A search over pressure for a given lattice parameter b in NbPb2BiO6 (Pmm2)

To see at which pressure NbPb2BiO6 (Pmm2) attains a lattice parameter b of 7.876 Å, within 0.005 Å, we run a sequence of calculations with rev-vdW-DF2 in VASP 6.6.1. It is worth stating the constraint explicitly: the only settings available for runs are 0, 2, 4 and 6 GPa.

Starting at 0 GPa, we find 7.964 Å.

The value so far is too high. Since pressure usually shortens the lattice parameters, the next setting should lie on the side this indicates, and so we take 2 GPa, which gives 7.912 Å.

The straight line through the two most recent results crosses the target close to 3.4 GPa. So we run at 4 GPa, the nearest setting, and get 7.879 Å.

The result is close enough to the target of 7.876 Å, and no further runs are needed.